Screening of crystals that contain indium for a target volume per atom

Among 11 crystals that contain indium, one with a volume per atom of 14.645 Å³, within 0.400 Å³, is sought. The volume per atom is calculated for one candidate at a time at the PET-OMAD-S level with UPET.

The mean atomic mass of each candidate, known beforehand, is listed below.

| candidate | mean atomic mass (u) |
|---|---|
| NaInPtPb (F-43m) | 135.0 |
| In2AuSn2 (I4/mmm) | 132.8 |
| In5Ag9 (P3m1) | 110.4 |
| Y6ScInN8 (C2/m) | 50.3 |
| YGaInN3 (Cm) | 52.6 |
| Sc2AlIn2N5 (R3m) | 41.7 |
| Al2GaInN4 (R3m) | 36.8 |
| Al3Ga2InAs4P2 (P1) | 58.1 |
| Al2In2PN3 (Pmm2) | 44.6 |
| Li5In4 (P-3m1) | 54.9 |
| GaInS2 (P4/mmm) | 62.2 |

Candidates are selected on the basis that, for crystals that contain indium, earlier results mostly link a higher mean atomic mass with a larger volume per atom.

A value of 19.447 Å³ is obtained for In5Ag9, the first candidate. As the result is too high, GaInS2 is calculated next, its mean atomic mass of 62.2 u being lower. It yields 19.934 Å³. Against the rule of thumb, GaInS2 gives a value further from the target. The mean atomic mass is therefore not the only relevant factor, and further candidates are examined. As the result is too high, Al2GaInN4 is calculated next, its mean atomic mass of 36.8 u being lower. It yields 11.909 Å³. A linear estimate from the last two results puts the target near a mean atomic mass of 45.5 u. The nearest remaining candidate, Al2In2PN3, with 44.6 u, yields 14.833 Å³. This result is within the tolerance, so this crystal was identified as the one sought.